We look for a crystal among 12 crystals of space group P4mm that contain oxygen whose density is 7.638 g/cm³, to within 0.090 g/cm³. Candidates are calculated one by one with rVV10 in the unnamed code.

Each candidate's mean atomic mass is known in advance and appears in the table below.

```json
[
  {"candidate": "ZnGeO2", "mean atomic mass (u)": 42.50},
  {"candidate": "SrSnO2", "mean atomic mass (u)": 59.58},
  {"candidate": "MgPbO2", "mean atomic mass (u)": 65.88},
  {"candidate": "HfTi2Ge3O9", "mean atomic mass (u)": 42.41},
  {"candidate": "HfNb2Ge3O9", "mean atomic mass (u)": 48.41},
  {"candidate": "CdAg2SnO4", "mean atomic mass (u)": 63.86},
  {"candidate": "ZnPbO2", "mean atomic mass (u)": 76.14},
  {"candidate": "GeSn3O4", "mean atomic mass (u)": 61.59},
  {"candidate": "ZnSnO2", "mean atomic mass (u)": 54.02},
  {"candidate": "CaSnO2", "mean atomic mass (u)": 47.70},
  {"candidate": "CdSn3O4", "mean atomic mass (u)": 66.57},
  {"candidate": "Ca2TiSnO6", "mean atomic mass (u)": 34.27}
]
```

In earlier results for crystals of space group P4mm that contain oxygen, the density was mostly higher when the mean atomic mass was higher. The next candidate is chosen with this in mind.

First we calculate ZnSnO2, which gives 5.160 g/cm³. Since the value falls short of the target, CdSn3O4 was taken next because of its higher mean atomic mass of 66.57 u. The result is 5.941 g/cm³. Too low. Moving to a higher mean atomic mass, the search takes ZnPbO2, at 76.14 u, which returns 7.621 g/cm³. The search therefore ends with this crystal.